Selecting from crystals of three elements by density

Using the unnamed code with PBE, we calculate the density of 11 crystals of three elements, one at a time, until one reaches 6.140 g/cm³ within 0.200 g/cm³.

For all candidates, the mean atomic mass is known in advance:

```
candidate          mean atomic mass (u)
Nb3WC4 (P6/mmm)                   63.83
Cd3HgO4 (I4/mmm)                  75.23
K3TaO3 (P6_3/mmc)                 49.46
RbNa3Te2 (I4/mmm)                 68.27
YRu3Si (Pm-3m)                    84.04
Pd3IrGe (Cm)                     116.82
In2CdO2 (Ibam)                    74.81
Ta2Bi2O (P6/mmm)                 159.17
SiSeF2 (P6/mmm)                   36.26
CaTl2H2 (I4/mmm)                  90.17
Zr3TiB4 (P-6m2)                   45.60
```

For crystals of three elements, earlier results suggest that the density is mostly higher where the mean atomic mass is higher, and the search follows this trend.

1. Cd3HgO4 comes first, and its density is 8.982 g/cm³.
2. To bring the value down, the search moves to a lower mean atomic mass and takes Zr3TiB4 (45.60 u), which gives 5.847 g/cm³.
3. Fitting a straight line to the last two results gives a mean atomic mass near 48.37 u. Running K3TaO3, at 49.46 u, yields 3.333 g/cm³.
4. Against expectation, K3TaO3 moved the result away from the target. The mean atomic mass is clearly only part of the picture, and we continue. Since the value falls short, we try In2CdO2, whose mean atomic mass is higher at 74.81 u. It gives 6.166 g/cm³.

This crystal fits the search, and no further candidates need to be checked.